### Screening crystals that contain nitrogen for a target electronic permittivity

We look among 8 crystals that contain nitrogen for one with an electronic permittivity of 6.520, within 0.090. The electronic permittivity is calculated for one candidate at a time, with PBE+D3(BJ) in the unnamed code.

Known values of minimum direct gap from earlier calculations:

<table>
<tr><th>candidate</th><th>structure</th><th>minimum direct gap (eV)</th></tr>
<tr><td>GaB3P2N2</td><td>Imm2</td><td>1.702</td></tr>
<tr><td>Al2GaBN4</td><td>P-6m2</td><td>1.795</td></tr>
<tr><td>YGaN2</td><td>P-4m2</td><td>1.761</td></tr>
<tr><td>AlB3P2N2</td><td>Imm2</td><td>1.671</td></tr>
<tr><td>HfNCl</td><td>R-3m</td><td>2.537</td></tr>
<tr><td>BN</td><td>wurtzite</td><td>8.311</td></tr>
<tr><td>GaAlN2</td><td>P4/mmm</td><td>2.274</td></tr>
<tr><td>Zr2TiSnN4Cl4</td><td>Fmm2</td><td>1.343</td></tr>
</table>

In earlier results for crystals that contain nitrogen, a lower electronic permittivity mostly comes with a larger minimum direct gap. Candidates are chosen with this in mind.

1. The first candidate is GaB3P2N2. Its electronic permittivity comes out at 7.598.
2. Too high, so a crystal with a larger minimum direct gap is tried: HfNCl, at 2.537 eV, which gives 5.186.
3. A straight line through the last two results puts the target at a minimum direct gap of about 2.075 eV. Of the remaining candidates, GaAlN2 comes nearest, at 2.274 eV. It gives 6.497.

It meets the target within the tolerance. The search ends after three runs.